Among 11 crystals with the half-Heusler structure, we looked for a crystal whose lattice parameter a came to 6.378 Å, to within 0.030 Å, running PBE in VASP 6.6.1 for one candidate at a time. What we knew going in was the mean atomic mass of each candidate, shown below.

| candidate | mean atomic mass (u) |
|---|---|
| AlInPd | 82.74 |
| HfPtGe | 148.73 |
| ErNiSb | 115.90 |
| CdCuSb | 99.24 |
| GaInPt | 126.54 |
| DyPdBi | 159.30 |
| LuAlAu | 132.97 |
| GaCuPt | 109.45 |
| CeCuBi | 137.55 |
| DyPtBi | 188.85 |
| PdMoSi | 76.82 |

The choice was guided by earlier results for crystals with the half-Heusler structure, where those with a higher mean atomic mass mostly also had a larger lattice parameter a.

Our first calculation was for GaCuPt and gave a lattice parameter a of 5.797 Å. To bring the value up, the next pick had a higher mean atomic mass. It was DyPdBi, whose mean atomic mass was 159.30 u, and the result was 6.775 Å. From the last two results, a straight line gave about 139.06 u as the mean atomic mass to aim for. Among the remaining crystals CeCuBi was closest, at 137.55 u, and it gave 6.764 Å. That was too high, so the next crystal had a lower mean atomic mass. It was ErNiSb, with 115.90 u, and it gave 6.363 Å. This was the crystal we wanted, so we stopped there.